Target: a minimum direct gap of 5.4 eV, within 0.1 eV, among 14 crystals of space group R-3m. Each candidate is calculated in turn with mBJ in VASP. Prior to these calculations, all structures had been relaxed with PBEsol. Each candidate's mean atomic mass is known from the start. The values are as follows.

| candidate | mean atomic mass (u) |
|---|---|
| Sc3InN4 | 38.2 |
| Mg6ZnO7 | 23.1 |
| Mg3ZnGe2O8 | 29.4 |
| CdCN2 | 38.1 |
| Zn2AlGa3O8 | 35.4 |
| YSc2In2N5 | 47.8 |
| Mg3ZnSn2O8 | 36.0 |
| KNaI2O8 | 37.0 |
| Mg3ZnSi2O8 | 23.0 |
| ZrSiO4 | 30.6 |
| Mg6ZnS7 | 31.1 |
| Hf5SiN8 | 73.8 |
| Pb2TeS | 143.5 |
| Sr2AsI | 94.3 |

Earlier results for crystals of space group R-3m show that those with a higher mean atomic mass mostly have a smaller minimum direct gap. This was used to guide the choice. The search starts with CdCN2, for which a minimum direct gap of 4.0 eV is obtained. Below target, so the next candidate has a lower mean atomic mass: Mg3ZnSi2O8 at 23.0 u, giving 5.6 eV. A straight line through the last two results puts the target at a mean atomic mass of about 24.9 u. Of those left, Mg6ZnO7 comes nearest (23.1 u) and gives 5.4 eV. The crystal sought has been found.